Target: a density of states near the Fermi level of 0.72 states/eV per atom, within 0.02 states/eV per atom, among 10 films that contain arsenic. Each candidate is calculated in turn with PBE in SIESTA 5.4.2. Known mean nearest-neighbour distance of the candidates, from previous calculations:

| candidate | crystal structure | film | mean nearest-neighbour distance (Å) |
|---|---|---|---|
| SrFe2BiAs(101) | – | 8 Å, Bi at the surface | 2.60 |
| NiSnAs2(11-20) | R3m | 8.0 Å | 2.47 |
| In2SbAs(11-20) | R-3m | 8.3 Å | 2.83 |
| AlNi2As(100) | Pmn2_1 | 5.3 Å | 2.37 |
| TaNbAsP(010) | Imm2 | 5.1 Å | 2.53 |
| Ca3Co6Ge2As4(101) | – | 11 Å, Ge at the surface | 2.42 |
| Zr3Sb2As(001) | – | 8 Å, As at the surface | 2.83 |
| SrPd2As2(100) | I4/mmm | 8.9 Å | 2.66 |
| BaNiCuAs2(100) | I-4m2 | 8.4 Å | 2.56 |
| SrNi2As2(101) | I4/mmm | 7.7 Å | 2.49 |

Earlier results for films that contain arsenic show that those with a larger mean nearest-neighbour distance mostly have a lower density of states near the Fermi level. This was used to guide the choice.

NiSnAs2(11-20) is calculated first. Its density of states near the Fermi level comes out as 0.58 states/eV per atom. The result is too low, so a crystal with a smaller mean nearest-neighbour distance is taken next: AlNi2As(100), with 2.37 Å. It gives 0.72 states/eV per atom. With this, a crystal matching the target of 0.72 states/eV per atom is identified. The search ends here.